Which of 10 crystals that contain nitrogen has a Fermi velocity of 6.1 ×10⁵ m/s, within 0.2 ×10⁵ m/s? To find out, we calculate the Fermi velocity with revPBE in Quantum ESPRESSO for one candidate after another. The atomic positions and cell shapes were taken from a prior relaxation with PBE. The table below gives the mean atomic mass of every candidate, which is known beforehand.

| candidate | mean atomic mass (u) |
|---|---|
| ZrCrN2 (P-6m2) | 43 |
| ZrMoN2 (P-6m2) | 54 |
| NbN (wurtzite) | 53 |
| ZrWN2 (P-6m2) | 76 |
| ZrTaN2 (P-6m2) | 75 |
| NbN (rock salt) | 53 |
| NbN (zinc blende) | 53 |
| HfN (rock salt) | 96 |
| WMoN2 (P-3m1) | 77 |
| NbN (NiAs type) | 53 |

The choice is guided by what earlier results show for crystals that contain nitrogen: where the mean atomic mass is higher, the Fermi velocity is mostly higher as well. For the first candidate, ZrMoN2, the Fermi velocity comes out as 4.4 ×10⁵ m/s. The value lies below the target. The next candidate, ZrTaN2, has a higher mean atomic mass of 75 u and yields 6.1 ×10⁵ m/s. This is the crystal we were looking for, and the search ends here.